## Determination of the biaxial strain in the (0001) plane at which BN (P-6m2) attains a specified in-plane stress

The question considered is which biaxial strain in the (0001) plane brings the in-plane stress of BN (P-6m2) to 28.872 GPa, with a tolerance of 4.000 GPa. It is answered by LDA calculations in GPAW 26.7.0. The search is restricted to the computed settings, namely -3, -1.5, +1.5 and +3 %.

The search begins at -3 %, where the result is -40.395 GPa. As more stretching needs more tensile stress, and the value obtained so far was too low, the search continued with +1.5 %. The result was 16.232 GPa.

From the last two points, a linear estimate puts the target at roughly +2.5 %. The nearest setting is +3 %, where the result is 30.251 GPa. With this result the target of 28.872 GPa is met within the tolerance, and the search ends.